Locating a target transverse speed of sound among crystals that contain germanium

Which of 12 crystals that contain germanium has a transverse speed of sound of 3.4 km/s, within 0.1 km/s? The transverse speed of sound is calculated with MACE-MPA-0 in MACE 0.3.16 for one candidate at a time. Below, each candidate is listed with its mean atomic mass, which is already known.

| candidate | mean atomic mass (u) |
|---|---|
| Zn3Ag3GeSn (Pm) | 88.9 |
| Ba3GeO (Pm-3m) | 100.1 |
| MgGeSn2O6 (R3) | 43.0 |
| ZrHf2Ge3N8 (P1) | 55.6 |
| Si13Ge (Cm) | 31.3 |
| LuScSiGeO7 (P1) | 39.3 |
| Ni4PtGe (P-6m2) | 83.7 |
| Al3Pd3PtGe (R3) | 83.5 |
| Ni5PtSi4Ge2 (Pm) | 62.2 |
| SrCuGe3 (Fmm2) | 73.8 |
| SiGe (zinc blende) | 50.4 |
| Ge3Sn3N8 (R-3m) | 49.0 |

Since earlier results for crystals that contain germanium mostly pair a higher mean atomic mass with a lower transverse speed of sound, the candidates are chosen accordingly. First, Ba3GeO is calculated. Its transverse speed of sound comes out as 2.0 km/s. Since the value is too low, SrCuGe3 is chosen next for its lower mean atomic mass of 73.8 u. It yields 1.7 km/s. The rule of thumb fails for SrCuGe3, whose result lies further from the target. Other things besides the mean atomic mass matter, and the search continues. To raise the value, a crystal with a lower mean atomic mass is needed. LuScSiGeO7, with 39.3 u, gives 3.4 km/s. It is thus the crystal that was looked for.